The question for ZnS (wurtzite) is at which share of S replaced by Te its lattice parameter c reaches 6.31 Å, within 0.01 Å. We answer it with r2SCAN calculations in the unnamed plane-wave code. Keep in mind that the calculations can only be done at 0, 5.56, 12.5 and 25 %.

At 5.56 %, the first result is 6.29 Å.

Since the result is too low and a single run gives no direction, we add a run at 0 %, which gives 6.25 Å.

Wrong direction. We turn around and run 25 %, which gives 6.47 Å.

Since 5.56 % and 25 % bracket the target, we try 12.5 %, which sits between them, and get 6.35 Å.

No setting hits the target. The target of 6.31 Å falls between the results for 5.56 % and 12.5 %, but neither lands within the tolerance. The closest is 5.56 %, at 6.29 Å. A straight line between the two puts the target at roughly 7.9 %.

To keep things easy to follow, all runs so far are collected below in the order they were done.

```
share replaced (%)	c (Å)
5.56	6.29
0	6.25
25	6.47
12.5	6.35
```